Finding the biaxial strain in the (110) plane that gives CaO (rock salt) a chosen volume per atom

The task is to find the biaxial strain in the (110) plane at which CaO (rock salt) has a volume per atom of 13.56 Å³, within 0.03 Å³. The calculations are carried out with HSE06 in the unnamed code. Calculations can only be run at the following settings: -3.6, -2.4, -1.2 and 0 %.

We start at 0 %, which gives 13.81 Å³. Our value is too high. It is known that stretching a crystal usually gives it more volume, so the search continues with -1.2 %. This gives 13.57 Å³. This result is close enough to the target, so no further runs are needed.